Target band gap in crystals that contain tellurium

The aim is to find which of 15 crystals that contain tellurium has a band gap of 0.992 eV, within 0.070 eV. The band gap is calculated for one candidate at a time with PW91 in Quantum ESPRESSO 7.5. The crystal structures were relaxed with PBE before these calculations. Known values of mean atomic mass for all candidates are listed here.

| candidate | mean atomic mass (u) |
|---|---|
| CdHg6Te5Se2 (R3m) | 150.8 |
| ScInGeTe4 (I-4m2) | 106.1 |
| PdTe2 (Pa-3) | 120.5 |
| Mg5TeSe2S2 (I-4m2) | 47.1 |
| Zn5TeSe2S2 (I-4m2) | 67.7 |
| CdPb6Te5Se2 (R3m) | 153.7 |
| PdPtTe2 (R3m) | 139.2 |
| K6HgTe4 (P6_3mc) | 86.0 |
| Te5Se (C2) | 119.5 |
| Zn3TeS2 (I-4m2) | 64.6 |
| Cd5TeSe2S2 (I-4m2) | 91.2 |
| ZnPbTeSe (P3m1) | 119.8 |
| K6CdTe4 (P6_3mc) | 77.9 |
| Sc2Ge2Te5 (Cm) | 97.0 |
| Mg6Te5S (Cm) | 68.0 |

The candidates are crystals that contain tellurium. For such crystals that contain tellurium, earlier results link a higher mean atomic mass with a smaller band gap in most cases. The choice relies on this link. The first candidate is CdHg6Te5Se2, with a band gap of 0.000 eV. To bring the value up, ScInGeTe4 is calculated next, with a lower mean atomic mass of 106.1 u. It yields 0.000 eV. The result is too low, so the next candidate has a lower mean atomic mass: Zn3TeS2, at 64.6 u. It gives 1.026 eV. This crystal is the one that was looked for, and the search ends here.